Question: which of 11 films that contain nitrogen has an ionisation energy of 7.14 eV, within 0.10 eV? The ionisation energy is calculated with HSE06 in VASP, one candidate at a time. The geometries used here were relaxed with PBE beforehand.

The band gap of every candidate is known from earlier calculations and listed below.

```json
[
  {"candidate": "Al3PN2(110)", "crystal structure": "Cmc2_1", "film": "15.1 Å", "band gap (eV)": 3.331},
  {"candidate": "MgGeN2(11-20)", "crystal structure": "P3m1", "film": "4.9 Å", "band gap (eV)": 1.925},
  {"candidate": "InAlN2(11-20)", "crystal structure": "P3m1", "film": "6.7 Å", "band gap (eV)": 2.129},
  {"candidate": "BN(10-10)", "crystal structure": "wurtzite", "film": "11.1 Å", "band gap (eV)": 5.220},
  {"candidate": "La2Y3Sc5N10(100)", "crystal structure": "–", "film": "8 Å, La at the surface", "band gap (eV)": 0.433},
  {"candidate": "ScAlGaN3(010)", "crystal structure": "Imm2", "film": "8.8 Å", "band gap (eV)": 3.189},
  {"candidate": "Mg2SiSnN4(100)", "crystal structure": "I-4", "film": "4.7 Å", "band gap (eV)": 1.646},
  {"candidate": "YAlN2(11-20)", "crystal structure": "R3m", "film": "6.8 Å", "band gap (eV)": 2.294},
  {"candidate": "BeSiN2(110)", "crystal structure": "I-42d", "film": "8.6 Å", "band gap (eV)": 4.016},
  {"candidate": "Ga2In2SbAsN2(11-20)", "crystal structure": "–", "film": "7 Å, Sb at the surface", "band gap (eV)": 0.460},
  {"candidate": "Sc2AlN3(10-10)", "crystal structure": "–", "film": "8 Å, Sc at the surface", "band gap (eV)": 1.607}
]
```

Among films that contain nitrogen, those whose band gap is larger have mostly shown a higher ionisation energy in earlier results. The search uses this as a guide.

The search starts with Al3PN2(110), which gives 6.25 eV. To go up, the next choice is BeSiN2(110), whose band gap of 4.016 eV is larger. It gives 7.11 eV. This crystal fits the target, so the search stops here.